**The ionisation energy of TeSe5 (C2) as a function of thickness of a film with (100) faces: locating a target value**

This protocol describes a search for the thickness of a film with (100) faces at which the ionisation energy of TeSe5 (C2) equals 5.710 eV within 0.020 eV. All runs use PBEsol in GPAW 26.7.0. The runs can only be carried out at the following settings: 5.3, 10.5, 15.8 and 21 Å.

The first run, at 15.8 Å, gives 5.496 eV.

This is too low, and one point alone does not tell us which way to move. The second run, at 21 Å, gives 5.487 eV.

The last step went the wrong way. We turn around and try 5.3 Å, on the other side. It gives 5.812 eV.

The target lies between the results at 5.3 Å and 15.8 Å, so we try 10.5 Å, which lies between them. It gives 5.708 eV.

The target is reached within the tolerance after four runs, and the search is complete.